For RuSi (CsCl type), the question is what strain along [001] under uniaxial stress gives a maximum zone-centre phonon frequency without LO shift of 254.75 cm⁻¹, within 1.00 cm⁻¹. Runs at different settings were calculated in UPET with PET-MAD-S 1.6. No settings other than -4.5, -3, -1.5 and 0 % can be used in the calculations.

At 0 %, the first calculation gives 246.18 cm⁻¹.

Since the first result was too low and it came from the setting at the very end of the range, the search had to move in the only direction left. This led to -3 %, which gave 262.10 cm⁻¹.

From the last two runs, a straight line would reach the target near -1.6 %. Since the nearest available setting is -1.5 %, the next run uses it and gives 254.36 cm⁻¹.

The result is within the tolerance, so the search is complete after three runs.